**Effective hole mass as a selection criterion for crystals of three elements**

Among 12 crystals of three elements, which one has an effective hole mass of 0.692 mₑ, to within 0.090 mₑ? Candidates are calculated one after the other with optB86b-vdW in VASP 6.6.1. Prior to these calculations, all structures were relaxed with PBE. Earlier calculations provide the band gap for every candidate, as summarised in the following table.

| candidate | structure | band gap (eV) |
|---|---|---|
| LuAlO3 | R32 | 4.088 |
| HfTi3O8 | C2/m | 1.902 |
| Si3CO8 | C2/m | 3.165 |
| Sc4InN5 | R-3m | 0.479 |
| GeSe4C | Cc | 1.178 |
| GeTe4C | Cc | 0.318 |
| AlIn3O6 | R3 | 1.628 |
| Sc4GaN5 | R-3m | 0.385 |
| Zr2HfO6 | P-3m1 | 3.416 |
| TiBrCl | P4/nmm | 0.805 |
| InCu7O4 | C2/m | 0.550 |
| AlBiO3 | R32 | 1.301 |

In earlier results for crystals of three elements, those with a larger band gap have mostly shown a larger effective hole mass. The search makes use of this relation when selecting candidates. The search begins with InCu7O4. Its effective hole mass is calculated to be 1.474 mₑ. Since the result exceeds the target, the next candidate should have a smaller band gap. GeTe4C, at 0.318 eV, is selected and yields 0.321 mₑ. From the last two results, a linear estimate indicates a band gap of approximately 0.393 eV. The next candidate is therefore Sc4GaN5 (0.385 eV), with the result 0.638 mₑ. This is the crystal that was sought, and the search concludes here.